This section determines the biaxial strain in its plane for which Hf3TeS5 (single layer) has a band gap of 1.33 eV, with a tolerance of 0.03 eV. The calculations were done with CP2K at the PBE level. Permitted settings for the runs: 0, +1.5, +3 and +6 %.

The search starts at 0 %, with a result of 1.02 eV. Starting from an end setting gave a result that is too low. The search therefore proceeds in the one direction left open, to +1.5 %, where the result is 1.18 eV. A straight line through the last two runs reaches the target at about +2.9 %. The nearest available setting is +3 %, which gives 1.32 eV. The deviation from the target is within the tolerance, which ends the search.

The table below gives the complete sequence of runs.

<table>
<tr><th>strain (%)</th><th>band gap (eV)</th></tr>
<tr><td>0</td><td>1.02</td></tr>
<tr><td>1.5</td><td>1.18</td></tr>
<tr><td>3</td><td>1.32</td></tr>
</table>